Aim: find the biaxial strain in the (001) plane at which AlAgSeS (I2_12_12_1) has a volume per atom of 22.00 Å³ (tolerance 0.02 Å³). Method: PBEsol, run in VASP. Only -3, -2, -1 and 0 % can be run, and nothing else is available.

Began at 0 % and got 22.27 Å³. As the value is too high and stretching a crystal usually gives it more volume, the search moves to -1 %. This gives 22.14 Å³. A straight line through the last two runs reaches the target at about -2.1 %. Nearest available setting is -2 %, which gives 22.01 Å³. This is close enough to 22.00 Å³, so the search ends here, after three runs.